## Matching a required longitudinal speed of sound among crystals of four elements

The task is to find, among 11 crystals of four elements, one with a longitudinal speed of sound of 6.428 km/s within 0.200 km/s. Candidates are calculated one by one with PET-OMat-S in UPET.

The table gives the mean nearest-neighbour distance of the candidates, known from earlier calculations.

| candidate | mean nearest-neighbour distance (Å) |
|---|---|
| Al3InAg4Se8 (C2) | 2.497 |
| ScGa3In2N6 (Cm) | 2.026 |
| Al8CoNi4Rh (P2/m) | 2.442 |
| NbVIr2O8 (Pmmm) | 1.996 |
| InBSbP (R3m) | 2.201 |
| ZrTiSiGe (Pmmm) | 2.700 |
| HfV2WN4 (P3m1) | 2.131 |
| Pd3PtSi2Ge2 (Cmc2_1) | 2.480 |
| Cs2CuPbBr6 (Fm-3m) | 2.920 |
| Ti2VMoSi8 (C222) | 2.504 |
| AlInBiAs (Pmm2) | 2.648 |

The search is guided by a trend seen in earlier results for crystals of four elements: where the mean nearest-neighbour distance is larger, the longitudinal speed of sound is mostly lower. Starting with Cs2CuPbBr6, the result is 2.631 km/s. To raise the result, a crystal with a smaller mean nearest-neighbour distance is taken: InBSbP (2.201 Å). Its result is 4.893 km/s. The value is too low. With a smaller mean nearest-neighbour distance of 1.996 Å, NbVIr2O8 is next and gives 6.481 km/s. Its result meets the target of 6.428 km/s within the tolerance, and the search among the crystals ends.